**Looking through sheets that contain selenium to match a required electron affinity**

I wanted to find out which of 9 sheets that contain selenium had an electron affinity of 5.8 eV, within 0.1 eV. The candidates were calculated one at a time with r2SCAN in VASP 6.6.1. The atomic positions and cell shapes came from an earlier relaxation with PBEsol.

From earlier calculations, the band gap of every candidate was already known. These values are listed below.

```
candidate      band gap (eV)
HfSn3Se6S2              0.59
Sn2SeS                  1.29
Al4Te2SeS               2.09
Mo3Te2Se4               1.53
Zr2TeSeS2               0.47
Hf4TiSe10               0.30
Sc2CdSe4                1.58
GeSnSb4Te4Se4           0.34
SbAsTe2Se               0.92
```

The choice was guided by earlier results for sheets that contain selenium, in which a larger band gap was mostly found together with a smaller electron affinity.

The first calculation was for Al4Te2SeS, and the result was 3.7 eV. This was too low, so a crystal with a smaller band gap was chosen next: HfSn3Se6S2, whose band gap was 0.59 eV. It gave 5.8 eV. The result was within the tolerance, so this crystal was the one looked for.